**Locating the biaxial strain in the (001) plane at which Cu3AsS4 (P-43m) reached the desired density**

Calculations with r2SCAN in VASP 6.6.1 were made to find at which biaxial strain in the (001) plane the density of Cu3AsS4 (P-43m) would come to 4.508 g/cm³, with a tolerance of 0.006 g/cm³. No settings other than -2.4, -1.6, -0.8 and 0 % could be used for the runs.

The value obtained in the first run, at 0 %, was 4.498 g/cm³. The current result was too low. As stretching a crystal usually lowers its density, the setting was moved to -1.6 %, where the value came out at 4.555 g/cm³. The target lay between the results at -1.6 % and 0 %, so the next run was made at -0.8 %, between the two. It gave 4.526 g/cm³. Neither of the neighbouring settings -0.8 % and 0 % gave a result within the tolerance, although the target of 4.508 g/cm³ lay between them. Of the two, 0 % was closer, with 4.498 g/cm³. By a straight line between the results, the target corresponded to about -0.29 %.

The following table gathers all the runs in the order in which they were made.

| strain (%) | density (g/cm³) |
|---|---|
| 0 | 4.498 |
| -1.6 | 4.555 |
| -0.8 | 4.526 |